Adjustment of pressure to reach a specified density for Pb (fcc)

For Pb (fcc), the pressure yielding a density of 12.009 g/cm³ to within 0.040 g/cm³ is sought. PET-OMAD-S calculations with UPET are used for this purpose. No settings other than 0, 1, 2 and 3 GPa were available for the calculations.

At 0 GPa, a value of 11.447 g/cm³ is obtained. 2 GPa was tried next, because the value so far was too low and pressure raises the density. It gave 11.985 g/cm³. With this value, the target of 12.009 g/cm³ is reached within the tolerance after two runs, and the search was stopped.